Identifying a crystal of specified formation energy among crystals of space group Imma

Which of 8 crystals of space group Imma has a formation energy of -0.3812 eV/atom, to within 0.0400 eV/atom? To answer this, candidates are calculated one after another with rev-vdW-DF2 in VASP.

For each candidate, the volume per atom is available from earlier calculations. The values are as follows.

| candidate | volume per atom (Å³) |
|---|---|
| ZnSnSe2 | 26.85 |
| GeSnO2 | 16.21 |
| ZnSnS2 | 24.16 |
| MgSnO2 | 16.94 |
| ZnSnO2 | 17.26 |
| SnPb3O4 | 19.93 |
| CuSnO2 | 17.14 |
| CdSnO2 | 17.38 |

For crystals of space group Imma, earlier results indicate that the formation energy is mostly higher where the volume per atom is larger. This trend is used to choose the next candidate.

The first candidate is CuSnO2, with a calculated formation energy of -0.9514 eV/atom. Since the result is too low, the search moves to a larger volume per atom. The candidate SnPb3O4, whose volume per atom is 19.93 Å³, gives -1.3008 eV/atom. The value obtained for SnPb3O4 runs counter to the rule of thumb and lies further from the target. Other influences besides the volume per atom are thus at work, and the search goes on. Since the result is too low, the search moves to a larger volume per atom. The candidate ZnSnSe2, whose volume per atom is 26.85 Å³, gives -0.2321 eV/atom. Since the result is too high, the search moves to a smaller volume per atom. The candidate ZnSnS2, whose volume per atom is 24.16 Å³, gives -0.3935 eV/atom. This crystal therefore meets the target of -0.3812 eV/atom, and the search concludes after four runs.